Choosing the biaxial strain in the (0001) plane at which Al2SbAs (R3m) attains a required maximum zone-centre phonon frequency without LO shift

We want the biaxial strain in the (0001) plane at which Al2SbAs (R3m) has a maximum zone-centre phonon frequency without LO shift of 343 cm⁻¹, within 1 cm⁻¹. To find it, runs are made with PBE in the unnamed code. Runs are possible at -1.6, -0.8, 0, +0.8 and +1.6 % and at no other settings.

We begin at -0.8 %, which gives 349 cm⁻¹. This is above the target. With only one result, the direction is not yet known, so a second run at -1.6 % is needed. It yields 352 cm⁻¹. A straight line through the last two runs reaches the target at about +0.80 %. The nearest available setting is +0.8 %, which gives 343 cm⁻¹. That is close enough to the target to count, and the search ends here.